**Finding the biaxial strain in the (001) plane that gives SnS2 (I-42d) its target volume per atom**

We want the biaxial strain in the (001) plane at which the volume per atom of SnS2 (I-42d) comes to 31.3 Å³, give or take 0.1 Å³. Calculations with PBE in the unnamed plane-wave code should tell us. For this study, runs are limited to -1.2, 0, +1.2 and +2.4 %, with nothing in between.

At 0 %, the first result is 30.9 Å³.

So far the result is too low. We know that stretching a crystal usually gives it more volume, so that points to +2.4 % as the next setting. It gives 31.6 Å³.

From the last two runs, a linear estimate lands at about +1.4 %. The closest setting we can use is +1.2 %. Result: 31.3 Å³.

That result is within the tolerance, which wraps up the search after three runs.